# Screening crystals of space group C2/m by their formation energy

We wish to identify which of 10 crystals of space group C2/m comes within 0.0800 eV/atom of a formation energy of -1.8742 eV/atom. Each candidate is calculated separately in Quantum ESPRESSO with LDA.

Earlier calculations have already given the mean nearest-neighbour distance of every candidate. These values are collected in the following table.

```
candidate  mean nearest-neighbour distance (Å)
Co4Ru3                                    2.45
Hf4ZnPt                                   2.82
HfTiN2                                    2.13
CoNi2Pd3                                  2.55
Y2Sc2InN5                                 2.26
VCd2AsO7                                  1.79
TiRu3O8                                   1.92
Zr4ZnPt                                   2.84
Ti4ZnPt                                   2.67
ScAlInN3                                  2.08
```

Within crystals of space group C2/m, earlier results show that the formation energy is mostly higher when the mean nearest-neighbour distance is larger. This observation guides the choice that follows. For the first run we choose CoNi2Pd3, and obtain 0.0954 eV/atom. The result exceeds the target. Following the rule of thumb, we move to a smaller mean nearest-neighbour distance and calculate VCd2AsO7, whose mean nearest-neighbour distance is 1.79 Å. The result is -1.8188 eV/atom. This is the crystal we were looking for, and the search ends here after two runs.